**Data for ZnCdO2 (Cm): mean nearest-neighbour distance against thickness of a film with (010) faces**

Calculations with MACE-MPA-0+D3(BJ) in MACE were used to determine the thickness of a film with (010) faces at which the mean nearest-neighbour distance of ZnCdO2 (Cm) reaches 1.992 Å, within 0.003 Å. No settings other than 3.4, 5.1, 6.8 and 8.6 Å were considered in the calculations.

The first run, at 3.4 Å, gives 1.941 Å. The extreme setting used first gave too low a value. Consequently, only the settings on one side were left to be tried, and the run with 6.8 Å followed, yielding 1.992 Å. The deviation from the target is within the tolerance. The search was therefore closed.